**Search for the biaxial strain in the (100) plane at which MgBe3O4 (I-42m) reaches a set minimum direct gap**

At which biaxial strain in the (100) plane does the minimum direct gap of MgBe3O4 (I-42m) come to 6.73 eV, within 0.01 eV? I settle this with r2SCAN+D3(BJ) calculations in VASP. The geometries had been relaxed with r2SCAN before I ran these calculations. The set of settings I can compute is fixed to -1.5, -1, -0.5 and 0 %, and no other setting can be checked.

The first run, at 0 %, gives 6.70 eV. The first run, at the extreme end of the available settings, gave a result that was too low, so only the settings on one side of it remain. I continue with −0.5 %, which gives 6.73 eV. The result lies within the tolerance. I end the search after two runs.